Using PBEsol in GPAW 26.7.0, we calculate the band gap of one candidate at a time, looking among 12 crystals of four elements for one that gives 2.0 eV within 0.2 eV. The structures used here were relaxed beforehand with PBE, another method.

For every candidate, the mean atomic mass is already known. The table lists it.

```
candidate            mean atomic mass (u)
BaAl2B2O7 (R32)                     27.08
RbLiNb2O6 (R3)                      37.42
Fe3Pt3SbAs2 (P-62m)                113.82
Al2AgSn2Sb (P-6m2)                  86.84
MgCdGe2O4 (Pm)                      43.25
K2NbBiO6 (Fm-3m)                    47.61
Al3GaB2N6 (P3m1)                    21.36
MnGaNiPt (F-43m)                    94.61
Li2GePbS4 (C2/m)                    52.74
NaScSn2O6 (I-42m)                   40.14
Li2HfWS6 (R3)                       56.86
ZrHf2SnS8 (C2/m)                    68.62
```

Earlier results tell us something helpful about crystals of four elements: those with a higher mean atomic mass mostly have a smaller band gap. We let this guide the search. We start with K2NbBiO6. The calculation gives 0.2 eV. Too low. The next candidate should have a lower mean atomic mass, so we take Al3GaB2N6, at 21.36 u, and get 2.3 eV. From a linear estimate through the last two points, the target lay near a mean atomic mass of 25.11 u. The nearest candidate left was BaAl2B2O7, with 27.08 u. Its result was 4.6 eV. Against our expectation, BaAl2B2O7 gives a result further from the target. Clearly more than the mean atomic mass matters here, and we carry on. To bring the value down toward the target, we try MgCdGe2O4, with a higher mean atomic mass of 43.25 u. The result is 1.9 eV. After four runs, we have our answer: MgCdGe2O4, with 1.9 eV, meets the target of 2.0 eV.